The minimum direct gap of Li2CN2 (I4/mmm) as the pressure is varied

We sought the pressure at which the minimum direct gap of Li2CN2 (I4/mmm) reaches 4.017 eV, within 0.010 eV. The minimum direct gap was calculated with rSCAN in GPAW 26.7.0. Only 0, 3, 6 and 9 GPa are available as settings for the runs.

The first run, at 3 GPa, gives 4.097 eV.

Since the result is too high, we tried 6 GPa to see the trend. It gives 4.174 eV.

A straight line through the last two runs points to about -0.1 GPa. The run at 0 GPa, the nearest setting, gives 4.016 eV.

The target was 4.017 eV, and this result is within the tolerance. The search ended after three runs.